Goal: a change in volume per atom of -0.976 %, within 0.100 %, among 8 silver-doped crystals that contain aluminium. Candidates are run singly with EAM in LAMMPS 22 Jul 2025.

The table lists the distance to the site's neighbours of every candidate, taken from earlier calculations.

| candidate | crystal structure | defect | mean distance to neighbours (Å) |
|---|---|---|---|
| Al2Pt | I4/mmm | Ag-doped, +1% biaxial strain in the (001) plane, cell of 24 atoms | 2.615 |
| TaAl5CuW | P4/mmm | Ag-doped, cell of 32 atoms | 2.912 |
| Al4CuPt3 | R3 | Ag-doped, cell of 32 atoms | 2.687 |
| Mg2Al5 | I4/mmm | Ag-doped, cell of 35 atoms | 2.971 |
| Al4CuPt | P4/mmm | Ag-doped, cell of 24 atoms | 2.642 |
| Al | fcc | Ag-doped, cell of 27 atoms | 2.870 |
| MgAl7 | R-3m | Ag-doped, cell of 32 atoms | 2.962 |
| AlPt | P2_13 | Ag-doped, cell of 32 atoms | 2.689 |

Earlier results for silver-doped crystals that contain aluminium show that those with a larger distance to the site's neighbours mostly have a smaller change in volume per atom. This guides the choice of the next candidate. Starting with Ag-doped Al, the calculated change in volume per atom is 0.085 %. The value is too high. Ag-doped Mg2Al5, whose distance to the site's neighbours is larger at 2.971 Å, gives -0.951 %. This is close enough to -0.976 %. The crystal sought has been found after two runs.